The aim here is to find the biaxial strain in the (010) plane at which the effective hole mass of W3MoS8 (Pmm2) equals 0.693 mₑ to within 0.004 mₑ. The calculations use PBE+D3(BJ) as implemented in the unnamed code. Calculations are available only at -0.8, 0, +0.8 and +1.6 %.

The initial run is made at 0 % and gives 0.660 mₑ. The value falls short of the target, but one run alone does not reveal the direction to go. A second run at +1.6 % gives 0.607 mₑ. A straight line through the last two runs reaches the target at about −1.00 %. The nearest available setting is −0.8 %, which gives 0.693 mₑ. This lies within the tolerance, and the search ends after three runs.